The share of Ni replaced by Cu at which the mean nearest-neighbour distance of Ni (fcc) reaches 2.4998 Å, within 0.0020 Å, is sought here by calculations with CHGNet 0.3.0 in the chgnet package. The settings considered here are restricted to 0, 25, 50, 75 and 100 %.

An initial run is made at 0 % and results in 2.4773 Å.
The first calculation used the setting at one end of the range and gave a value below the target. The search was accordingly restricted to the remaining side, where 50 % yielded 2.5002 Å.
The result is therefore sufficiently close to the target of 2.4998 Å, and no further runs were needed.